Calculations with PBE in CP2K are used to find the strain along a shortest lattice vector under uniaxial stress at which MoSeS (single layer) has a minimum direct gap of 1.502 eV, within 0.007 eV. Only the settings 0, +1.2, +2.4 and +3.6 % are available for runs.

The initial calculation is performed at 0 % and yields 1.582 eV.

+2.4 % was chosen next and gave 1.501 eV. It was selected because the first run, made at an extreme setting, gave a value that was too high, which leaves only the settings on one side.

The tolerance is met, and the search is concluded after two runs.

An interpolation between the runs gives about +2.37 % for exactly 1.502 eV.